Exercise: screening films with (11-20) faces by surface energy

Calculations with PET-MAD-S 1.6 in UPET 0.3.1, one candidate at a time, are used to find which of 14 films with (11-20) faces has a surface energy of 2.36 J/m², within 0.10 J/m².

Before the search, we gather the mean nearest-neighbour distance of each candidate from earlier calculations into a table.

| candidate | crystal structure | film | mean nearest-neighbour distance (Å) |
|---|---|---|---|
| Zn2TeSe(11-20) | P3m1 | 4.1 Å | 2.431 |
| MgZn4SeS4(11-20) | R3m | 7.7 Å | 2.301 |
| ScInN2(11-20) | P3m1 | 3.5 Å | 2.025 |
| Zn2SeS(11-20) | R3m | 3.9 Å | 2.283 |
| GaInF6(11-20) | R-3 | 10.3 Å | 1.884 |
| ScTaN2(11-20) | P6_3/mmc | 6.1 Å | 2.083 |
| Cd2SeS(11-20) | P3m1 | 4.3 Å | 2.494 |
| ScAlN2(11-20) | P3m1 | 6.7 Å | 1.886 |
| Mo2C(11-20) | P-3m1 | 4.6 Å | 2.056 |
| NbN(11-20) | WC type | 5.9 Å | 2.114 |
| LiCdSn(11-20) | P6_3/mmc | 4.8 Å | 2.892 |
| LiAlS2(11-20) | P3m1 | 5.6 Å | 2.266 |
| GeSn5C4(11-20) | R3m | 3.7 Å | 2.115 |
| GeSn4Te4Se(11-20) | R3m | 4.3 Å | 2.838 |

Since earlier results for films with (11-20) faces show the surface energy mostly falling as the mean nearest-neighbour distance rises, we choose candidates with this in mind.

For the first candidate, NbN(11-20), we obtain a surface energy of 3.23 J/m². Too high. We therefore choose MgZn4SeS4(11-20), whose mean nearest-neighbour distance is larger (2.301 Å), and find 0.52 J/m². From a straight line through the last two results we estimate a mean nearest-neighbour distance of 2.174 Å. The nearest candidate left is GeSn5C4(11-20), with 2.115 Å, giving 0.95 J/m². The last step is to compare the remaining candidates with the range the search now calls for. By the search rule and the results so far, a mean nearest-neighbour distance between 2.114 Å and 2.115 Å is needed to reach 2.36 J/m². None of the untried candidates has one. With three runs made in total, the search ends, and the closest result belongs to NbN(11-20), with 3.23 J/m².